Among 9 crystals that contain bismuth, find one with a formation energy of -0.26 eV/atom (tolerance 0.04 eV/atom). Calculations: PET-OMAD-S in UPET, one candidate per run. Previous calculations provide the mean nearest-neighbour distance for each candidate, listed below.

| candidate | mean nearest-neighbour distance (Å) |
|---|---|
| BiSe3 (R3m) | 2.9102 |
| Pt2Bi3As (P2_1) | 2.6558 |
| AlIn2BiP2 (P3m1) | 2.5198 |
| Ca5Bi3 (P6_3/mcm) | 3.1754 |
| B3Bi3N8 (P-6) | 1.7326 |
| Cu5AuSn4Bi2 (Cm) | 2.6269 |
| Ga3InBi3P (R3m) | 2.5616 |
| Ca6BiPCl6 (P4/mmm) | 2.8253 |
| Ag2BiPS4 (C2/m) | 2.5915 |

Among crystals that contain bismuth, those with a larger mean nearest-neighbour distance have mostly had a lower formation energy in earlier results. That guides which candidate to try. First candidate Cu5AuSn4Bi2, result -0.03 eV/atom. Since the value is too high, the next candidate is Ca6BiPCl6, whose mean nearest-neighbour distance is larger (2.8253 Å). Result: -1.93 eV/atom. A linear estimate from the last two points gives a mean nearest-neighbour distance of about 2.6509 Å. Pt2Bi3As (2.6558 Å) is nearest and gives -0.26 eV/atom. That is the one, so no further candidates need to be checked.